Target: a density of 12.4 g/cm³, within 0.3 g/cm³, among 12 crystals of space group P-3m1 that contain carbon. Calculations run one candidate at a time, with PBEsol in GPAW.

The mean atomic mass is already known for every candidate and is listed below.

| candidate | mean atomic mass (u) |
|---|---|
| TiTaAlC | 67.0 |
| TiAl2W3C2 | 84.7 |
| ZrTaAlC | 77.8 |
| HfTaMoC3 | 81.9 |
| HfTa2C3 | 96.1 |
| Hf3Nb3Al6C10 | 49.8 |
| TiAlWC | 67.7 |
| HfTaAlC | 99.6 |
| Ge3C | 57.5 |
| MgAl2C2 | 20.5 |
| LiAuB2C2 | 41.6 |
| Ta2NbC3 | 81.8 |

For crystals of space group P-3m1 that contain carbon, earlier calculations found a higher density mostly where the mean atomic mass is higher. The next candidate is picked on that basis. The first candidate is LiAuB2C2. Its density comes out as 6.7 g/cm³. To raise the result, the next crystal has a higher mean atomic mass: HfTaMoC3, at 81.9 u. Its calculation gives 12.3 g/cm³. That matches the target of 12.4 g/cm³ within the tolerance. Search done after two runs.